# Locating the pressure at which TiTaNbN3 (P3m1) reached the desired lattice parameter c

Calculations with PET-OMAD-S in UPET 0.3.1 were made to find at which pressure the lattice parameter c of TiTaNbN3 (P3m1) would come to 7.556 Å, with a tolerance of 0.007 Å. No settings other than 0, 5, 10 and 20 GPa could be used for the runs.

The search began at 0 GPa, where the value came out at 7.624 Å.

So far the result had been too high. It is known that pressure usually shortens the lattice parameters. The search therefore moved to 5 GPa, and this gave 7.592 Å.

A straight line through the two most recent runs met the target at roughly 10.6 GPa. Since 10 GPa was the nearest available setting, it was taken next. It gave 7.560 Å.

With this value inside the tolerance, the search was complete after three runs.